# Screening crystals that contain hafnium for a target formation energy

Among 10 crystals that contain hafnium, the aim is to find a crystal with a formation energy of -1.2325 eV/atom, within 0.1000 eV/atom. Each candidate is calculated in turn, using PBE in SIESTA. For each candidate, the volume per atom is known from previous calculations. The values are as follows.

```json
[
  {"candidate": "Hf3GeSnC3 (R3m)", "volume per atom (Å³)": 18.321},
  {"candidate": "Hf2TaVSi4 (Pmmm)", "volume per atom (Å³)": 16.088},
  {"candidate": "Rb2HfCdSe4 (P-6m2)", "volume per atom (Å³)": 35.964},
  {"candidate": "ZrHf2GeO8 (P2)", "volume per atom (Å³)": 13.666},
  {"candidate": "BaHfTiSnO6 (F-43m)", "volume per atom (Å³)": 13.628},
  {"candidate": "ZrHf2SiSe8 (Cm)", "volume per atom (Å³)": 27.683},
  {"candidate": "Zr3HfSe8 (C2/c)", "volume per atom (Å³)": 24.495},
  {"candidate": "Hf2TiSiO8 (I-4m2)", "volume per atom (Å³)": 11.733},
  {"candidate": "Ba3HfTi2O9 (Pmm2)", "volume per atom (Å³)": 13.945},
  {"candidate": "ZrHfTiGeO8 (I-4)", "volume per atom (Å³)": 10.850}
]
```

The choice is guided by earlier results for crystals that contain hafnium, where the formation energy is mostly higher when the volume per atom is larger. The search starts with ZrHf2SiSe8, and the calculation gives -0.9272 eV/atom. With the last result too high, Zr3HfSe8 is chosen next for its smaller volume per atom of 24.495 Å³. Its calculation gives -1.2263 eV/atom. This crystal satisfies the target within the tolerance, which ends the search after two runs.